Finding the biaxial strain in the (001) plane at which BAs (zinc blende) reaches a target minimum direct gap

The minimum direct gap of BAs (zinc blende) depends on the biaxial strain in the (001) plane. Using GLLB-SC in GPAW, we search for the setting that brings it to 3.4 eV, within 0.1 eV. The calculations use structures that had previously been relaxed with PBEsol. Calculations can be carried out only at the following settings: 0, +1, +2 and +3 %.

The run at 0 % serves as a starting point and gives 3.9 eV.

An initial value above the target, obtained at the limit of the range, left settings on only one side to try. Next was +1 %: 3.6 eV.

From the last two runs, a linear estimate gives about +1.7 %. The next run is made at +2 %, the setting closest to it, with the result 3.4 eV.

Since this is within the tolerance, the search is complete.